The task is to find the pressure at which ScAl2GaN4 (Cm) has a density of 4.19 g/cm³, within 0.01 g/cm³. The calculations use PBEsol in CP2K. Results can be obtained at 0, 2.5, 5, 7.5 and 10 GPa only.

A first calculation at 2.5 GPa yields 4.03 g/cm³. So far the value is too low. It is known that pressure raises the density. This points to 5 GPa as the next setting. The result is 4.09 g/cm³. The linear estimate from the last two runs is about 9.2 GPa. The next run uses the nearest available setting, 10 GPa, and gives 4.19 g/cm³. This matches the target of 4.19 g/cm³ within the tolerance. The search stops here.